## Finding a crystal with a given volume per atom among crystals that contain gallium

This section identifies which of 13 crystals that contain gallium has a volume per atom of 23.44 Å³, within 0.60 Å³. We calculated candidates one by one with optB88-vdW in SIESTA 5.4.2. For each candidate, the table gives the known mean atomic mass.

| candidate | mean atomic mass (u) |
|---|---|
| HfGa5Co (P4/mmm) | 84 |
| GaIn2As3 (P3m1) | 87 |
| Ga2In2As3P (R3m) | 78 |
| Zr2GaC (P6_3/mmc) | 66 |
| AlGaInAs3 (P3m1) | 73 |
| Ga4As3P (Amm2) | 67 |
| AlGaIn4N6 (P3m1) | 53 |
| Hf2GaC (P6_3/mmc) | 110 |
| GaAsTeSe2 (Cm) | 86 |
| AlGa2Sb3 (I-4m2) | 89 |
| LuAlGa2O6 (R3) | 44 |
| TiGaCl6 (R3) | 41 |
| Li2GaRh (F-43m) | 47 |

Earlier results for crystals that contain gallium show that those with a higher mean atomic mass mostly have a larger volume per atom. We used this to guide the choice.

For Ga2In2As3P, the first candidate, the volume per atom is 26.34 Å³.

The result exceeds the target. Ga4As3P, with its lower mean atomic mass of 67 u, gives 23.43 Å³.

Its value matches 23.44 Å³ within the tolerance, so this crystal is the one we looked for.